**Locating the pressure that sets the maximum zone-centre phonon frequency without LO shift of AlGa (P4/mmm)**

The question was at which pressure the maximum zone-centre phonon frequency without LO shift of AlGa (P4/mmm) comes to 276.52 cm⁻¹, within 3.00 cm⁻¹. We answered it with MACE-MPA-0 calculations in MACE. Only the settings 0, 2, 4, 6 and 8 GPa can be computed.

The initial run at 0 GPa resulted in 217.76 cm⁻¹. Starting at the limit of the range, the first run gave too low a value. The remaining settings all lie on one side of it. Of these, 2 GPa comes next. Its run gives 235.41 cm⁻¹. A linear estimate from the last two runs places the target near 6.7 GPa. We used the nearest available setting, 6 GPa, and obtained 269.86 cm⁻¹. The last run approached the target but did not reach it. The next run, further along at 8 GPa, yielded 285.76 cm⁻¹. No available setting meets the tolerance. The results for 6 GPa and 8 GPa, two adjacent settings, lie on either side of 276.52 cm⁻¹. The better of these is 6 GPa, giving 269.86 cm⁻¹. Interpolating linearly between them, the target would be reached at about 6.8 GPa.